The aim is to find the biaxial strain in the (100) plane at which the volume per atom of Cd3HgSe4 (Pm) comes to 26.4 Å³, within 0.1 Å³. Calculations with Stillinger-Weber in LAMMPS 22 Jul 2025 are used for this. Runs may be made at -3.6, -2.4, -1.2 and 0 %. No other settings are possible.

The first run, at 0 %, gives 27.8 Å³. As stretching a crystal usually gives it more volume, and the present result is too high, the setting -1.2 % lies on the appropriate side. Its run gives 27.3 Å³.

By a linear estimate from the last two runs, the target lies near -3.4 %. The closest available setting, -3.6 %, gives 26.4 Å³. This agrees with the target of 26.4 Å³ within the tolerance. The search stops.